## Crystals with the Heusler structure with a given minimum optical phonon frequency

For 10 crystals with the Heusler structure, the question is which one has a minimum optical phonon frequency of 79.55 cm⁻¹ within 6.00 cm⁻¹. Runs use r2SCAN with the unnamed plane-wave code, one crystal at a time.

Earlier calculations give the volume per atom of each candidate, listed below.

```
candidate  volume per atom (Å³)
Al2CoCu                  12.047
NaSrIn2                  29.764
Al2CoRu                  12.325
TiCo2Ge                  12.219
ZnIn2Ag                  20.953
Ta2ZnMo                  16.401
Al2CoAg                  13.593
Mg2AgAu                  17.636
Al2CuAg                  14.678
Al2CoAu                  13.612
```

In earlier results for crystals with the Heusler structure, those whose volume per atom is larger mostly have a lower minimum optical phonon frequency. The selection follows this rule, restricted to crystals with the Heusler structure.

First candidate: ZnIn2Ag, giving 61.14 cm⁻¹. Below target, so a smaller volume per atom is needed. Mg2AgAu, at 17.636 Å³, gives 77.97 cm⁻¹. This matches the target of 79.55 cm⁻¹ within the tolerance, so the crystal is the one looked for.